**Finding the biaxial strain in its plane that gives Bi2TeSe2 (single layer) a chosen band gap**

We want to know at which biaxial strain in its plane the band gap of Bi2TeSe2 (single layer) comes to 1.18 eV, allowing a deviation of 0.02 eV. Calculations with LDA in CP2K 2026.2 give the answer. The set of allowed settings is limited to -2, -1, 0, +1 and +2 %.

At 0 %, the first run gives a value of 1.05 eV.

That is too low. To find out which way to move, a second run at +2 % is needed. It gives 0.88 eV.

The value moved in the wrong direction, so we try -1 %, on the opposite side. It gives 1.13 eV.

A straight line through the last two runs reaches the target at about -1.6 %. The nearest available setting is -2 %, which gives 1.22 eV.

The search ends without a match. Between -2 % and -1 % the result passes 1.18 eV, yet both values stay outside the tolerance. The best available choice is -2 %, which gives 1.22 eV. A linear estimate places the target at about -1.6 %.

The runs discussed above are gathered in the following table, listed in the order they were carried out.

```
strain (%)	band gap (eV)
0	1.05
2	0.88
-1	1.13
-2	1.22
```